The question addressed here is at which biaxial strain in the (001) plane the mean nearest-neighbour distance of Y2ZrO5 (C2/c) equals 2.1394 Å to within 0.0010 Å. Calculations with PBE in SIESTA 5.4.2 are used to answer it. The available runs are restricted to the settings 0, +0.75, +1.5 and +2.25 %.

A first calculation at 0 % gives 2.1332 Å. It is known that stretching a crystal usually moves its atoms apart. With the present value too low, the appropriate next setting is +1.5 %, and it gives 2.1472 Å.

A straight line through the last two runs reaches the target at about +0.66 %. The nearest available setting is +0.75 %, which gives 2.1400 Å. This lies within the tolerance, and the search is complete after three runs.